For MoO3 (P2_1/m), find the strain along [001] under uniaxial stress that gives a uniaxial stress of −0.395 GPa, to within 0.050 GPa. You compute each setting with rVV10 in the unnamed plane-wave code. For this task, you pick your runs from -1.5, -0.75, +0.75 and +1.5 % and from nothing else.

You start at −1.5 % and obtain −0.536 GPa. The current value is too low. From physics we know that more stretching needs more tensile stress, so −0.75 % is the sensible next choice. It yields −0.266 GPa. The target of −0.395 GPa lies between the results for −1.5 % and −0.75 %, which are neighbours among the available settings. Neither result falls within the tolerance, so the search ends without a match. The closest is −0.75 % with −0.266 GPa, and linear interpolation puts the target at about −1.11 %.